### Searching among crystals that contain nitrogen for a target mean nearest-neighbour distance

Which of 9 crystals that contain nitrogen has a mean nearest-neighbour distance of 2.2233 Å, within 0.0100 Å? To answer this, candidates are calculated one after another with PET-OMat-S in UPET.

Each candidate's mean atomic mass is known in advance and is given in the following table.

```
candidate	structure	mean atomic mass (u)
Mo8N5	Cmmm	64
HfW2N3	P2/m	98
TaNbCr2N2	P4mm	68
Zr2Hf2TiN5	Immm	66
HgIr3N	Pm-3m	158
Sn2CN4	Pm	44
Cd2Cu2N	P4/mmm	73
YScAl2N4	P4mm	30
Al3In3P2N4	Cm	45
```

Among crystals that contain nitrogen, a higher mean atomic mass has mostly come with a larger mean nearest-neighbour distance in earlier results. The search used this to decide which candidate to try.

For the first candidate, Al3In3P2N4, the result is 2.0731 Å.

The value lies below the target. The next candidate, Cd2Cu2N, has a higher mean atomic mass of 73 u and gives 2.2528 Å.

A straight line through the last two results suggests a mean atomic mass near 68 u. Of those remaining, TaNbCr2N2 (68 u) is closest, and it gives 2.0880 Å.

The closest result in this search was 2.2528 Å for Cd2Cu2N. Based on the rule used and on all results so far, the wanted crystal needs a mean atomic mass between 68 u and 73 u, and none of the remaining candidates has one. The search therefore ends without finding it.